This search seeks the pressure for which LaAlO3 (cubic perovskite) has a band gap of 4.13 eV, with a tolerance of 0.01 eV. Each run is an r2SCAN+D3(BJ) calculation performed in GPAW 26.7.0. Within this study, a crystal can be evaluated at 0, 3, 6, 9 and 12 GPa only.

The initial setting is 0 GPa. This gives 4.02 eV.

The initial calculation was made at an extreme setting and produced a value below the target. This leaves only settings on one side, and the search proceeds to 6 GPa, for which the result is 4.08 eV.

The last two results, joined by a straight line, point to about 11.0 GPa. Calculation at the nearest available setting, 12 GPa, returns 4.13 eV.

This value satisfies the tolerance, and the search therefore ends.